To find the thickness of a film with (10-10) faces at which the band gap of InP (wurtzite) comes to 1.3 eV, give or take 0.1 eV, I did a series of PBE+D3(BJ) runs in GPAW 26.7.0. Structure relaxation was done earlier with PBE, and I kept those structures here. I have 3.6, 7.3, 10.9 and 14.6 Å to choose from when setting up runs, and nothing in between.

The first run, at 10.9 Å, gives 1.0 eV.

That is too low, and one run does not show which way to go, so I tried 7.3 Å. It gives 1.3 eV. That is within the tolerance, so the search ends here.